# Locating the share of Pb replaced by Sr at which PbO (Pbcm) attains a given mean nearest-neighbour distance

To establish the share of Pb replaced by Sr that gives PbO (Pbcm) a mean nearest-neighbour distance of 2.283 Å (tolerance 0.020 Å), a series of rVV10 calculations was performed with the unnamed code. Runs are available at 0, 25, 50, 75 and 100 % and at no other settings.

We began at 50 %, which yielded 2.450 Å. As this exceeds the target and the direction of change was not yet known, we performed a further calculation at 25 %, which yielded 2.336 Å. As the shift was in the right sense but too small, the search continued to 0 %, where the value was 2.284 Å. The result is within the tolerance, and no further runs were needed. In total the search took three runs.